We determine the biaxial strain in the (110) plane at which the Fermi velocity of MnFe3 (P4/mmm) reaches 2.665 ×10⁵ m/s, within 0.007 ×10⁵ m/s, using RPBE calculations in VASP 6.6.1. Calculations are available only at -2, -1, 0, +1 and +2 %.

Starting at 0 %, we obtain 2.679 ×10⁵ m/s. With the value too high and only one point available, the direction is unclear. A second run at −2 % gives 2.717 ×10⁵ m/s.

From the last two runs, a linear estimate puts the target at about +0.7 %. The closest available setting is +1 %, which gives 2.644 ×10⁵ m/s. The search ends unsuccessfully: 0 % and +1 % are neighbours whose results enclose 2.665 ×10⁵ m/s, yet both miss the tolerance. Interpolating linearly gives about +0.4 %. Of the two, 0 % is closer, at 2.679 ×10⁵ m/s.